### Search among crystals that contain hydrogen for a given bulk modulus

The task is to find which of 9 crystals that contain hydrogen has a bulk modulus of 49.6 GPa, within 1.0 GPa. The bulk modulus is calculated for one candidate at a time with r2SCAN in GPAW.

The table below lists the formation energy of the candidates, taken from previous calculations.

| candidate | structure | formation energy (eV/atom) |
|---|---|---|
| LiH | rock salt | -0.458 |
| SrAlGeH | P3m1 | -0.606 |
| BaGaGeH | P3m1 | -0.592 |
| SrScGeH | P-6m2 | -0.680 |
| RbTlH2 | P4/mmm | 0.166 |
| Al3GaH12 | R-3m | 0.032 |
| NaLiPtH4 | I-4m2 | -0.441 |
| Na3LiH4 | Pm-3m | -0.292 |
| TiH2 | I4/mmm | -0.544 |

Among crystals that contain hydrogen, a higher formation energy has in earlier results mostly gone with a lower bulk modulus, and the selection is made accordingly. The first calculation, for NaLiPtH4, yielded 29.9 GPa. As the value is too low, the search moved to a lower formation energy, choosing BaGaGeH (-0.592 eV/atom). The calculation gave 49.1 GPa. This identifies the crystal in question, and no further candidates were examined.